**Search over pressure for a prescribed minimum direct gap of Ca2TaBiO6 (I4/m)**

Target: minimum direct gap of Ca2TaBiO6 (I4/m) equal to 2.41 eV, tolerance 0.01 eV. Variable: pressure. Method: PBEsol. Program: VASP 6.6.1. Prior to these calculations, all structures were relaxed with PBE. Runs are available only at the following settings: 0, 2.5, 5 and 10 GPa.

Starting at 0 GPa, the result is 2.46 eV. Run 1 was made at an extreme setting, and its result was too high. The search therefore continues on one side only, with 5 GPa. Result: 2.37 eV. The last two results, joined by a straight line, put the target near 2.8 GPa. The run is made at 2.5 GPa, the closest available setting, and gives 2.41 eV. This value lies within the tolerance around the target of 2.41 eV, so the search stops here.